The target is an effective electron mass of 0.62 mₑ, within 0.02 mₑ, among 12 crystals that contain tin. Each candidate is calculated separately with PBE in SIESTA. Known values of band gap from earlier calculations:

```
candidate     structure  band gap (eV)
Mg2SiSnO6            R3          3.005
Si2SnCO8           Cmmm          1.482
Hf2Si2GeSnN8         Pm          1.898
Y4Hf3SnO14         R-3m          3.480
ZnSnTeSe           P3m1          0.486
CaSc2SnO6           R-3          3.507
SnSiO4            P-3m1          1.416
Ca4SnPbO8          P2/m          1.728
HfSi2GeSn2N8         Pm          1.048
ZrGe2SnO6         Fm-3m          1.462
Zr2SiSnO8         I-4m2          3.402
SiGeSn2O8            Pm          0.685
```

Among crystals that contain tin, a larger band gap mostly goes with a larger effective electron mass, according to earlier results. The search uses this.

The search starts with ZnSnTeSe: 0.40 mₑ.

The value is too low, so Hf2Si2GeSnN8 is tried next for its larger band gap of 1.898 eV. It gives 0.38 mₑ.

The step to Hf2Si2GeSnN8 went away from the target despite the rule of thumb. Since the band gap is not all that counts, the search goes on. With the result too low, the next choice is Y4Hf3SnO14, which has a larger band gap (3.480 eV). The calculation gives 0.61 mₑ.

This is the crystal that was looked for, and the search ends.